### GaInP2 (R3m): finding the share of P replaced by Sb that gives a chosen Poisson's ratio

The question is which share of P replaced by Sb gives GaInP2 (R3m) a Poisson's ratio of 0.249, to within 0.003. I answered it with SevenNet-l3i5 calculations in SevenNet. Runs are only available at 0, 50, 75 and 100 %.

At 50 % the result is 0.263. Too high. With one point the direction is unclear, so a second run at 0 % gives 0.249. This is within the tolerance, and the search is done.